# Pressure as a handle on the mean nearest-neighbour distance of CaCO3 (R-3c)

Here's a search for the pressure at which CaCO3 (R-3c) has a mean nearest-neighbour distance of 1.4986 Å (tolerance 0.0008 Å). All runs are r2SCAN, done in VASP. For reference, the setup only allows runs at 0, 2, 4 and 6 GPa.

Starting at 0 GPa, the result is 1.5048 Å. The current value is too high, and pressure usually brings the atoms closer together. That makes 4 GPa the sensible next step. It gave 1.4940 Å.

A straight-line fit to the last two runs points to about 2.3 GPa. The nearest setting is 2 GPa, with a result of 1.4990 Å. That's within the tolerance, so the search is done.